Here we look for a pressure that brings the lattice parameter a of ZrHfNbVO8 (I-4) to 4.9554 Å. The tolerance is 0.0020 Å. The runs use r2SCAN in VASP. Pick from 0, 1.5, 3, 4.5 and 6 GPa. Those are the only settings we can run.

The first run, at 0 GPa, gives 4.9947 Å. The last value was too high. Since pressure usually shortens the lattice parameters, the right move is toward 1.5 GPa. The result there is 4.9845 Å. From the last two runs, a linear estimate puts the target at about 5.8 GPa. We take 6 GPa, the closest available. It gives 4.9547 Å. The search ends here, after three runs, since this result meets the target within the tolerance.